Goal: an entropy at 298 K of 34.75 J/(K·mol of atoms) (tolerance 0.50 J/(K·mol of atoms)) for KLiTe (P4/nmm), by adjusting the share of Te replaced by S. Method: PBEsol in VASP 6.6.1. Only the settings 0, 25, 50, 75 and 100 % are open to me for calculations.

Starting point: 75 %, result 32.03 J/(K·mol of atoms). The value is below the target. To find the direction, I tried 100 %, which gave 28.91 J/(K·mol of atoms). The linear estimate from the two latest runs is 53 %. Taking the nearest setting, 50 %, I obtained 34.71 J/(K·mol of atoms). The result lies within the tolerance of the target, so no further runs are needed.